Using UPET 0.3.1 with PET-MAD-S 1.6, a series of runs is made to locate the biaxial strain in the (0001) plane at which the mean nearest-neighbour distance of CoNiSi4 (R-3m) matches 2.2730 Å to within 0.0009 Å. Only the settings -2.4, -1.6, -0.8 and 0 % are available for these runs.

A first calculation at 0 % returns 2.2774 Å.

It is known that stretching a crystal usually moves its atoms apart. With the present value too high, the search therefore moves to -0.8 %, which returns 2.2724 Å.

This is within tolerance of the target, so the search ends here.

An interpolation between runs places the exact value of 2.2730 Å at around -0.704 %.